This report covers a search for the pressure that gives YScGaN3 (Imm2) a lattice parameter b of 4.618 Å within 0.006 Å, based on PBEsol calculations in VASP 6.6.1. The search is confined to 0, 5, 10 and 15 GPa, since runs are possible at these settings only.

At 10 GPa, the first calculation yields 4.580 Å. The result so far is too low, and pressure usually shortens the lattice parameters. On that basis the search continues with 0 GPa, which returns 4.663 Å. The last two runs, joined by a straight line, point to roughly 5.4 GPa. Run at 5 GPa: 4.619 Å. 5 GPa gives 4.619 Å, which is within tolerance. The search is complete after three runs.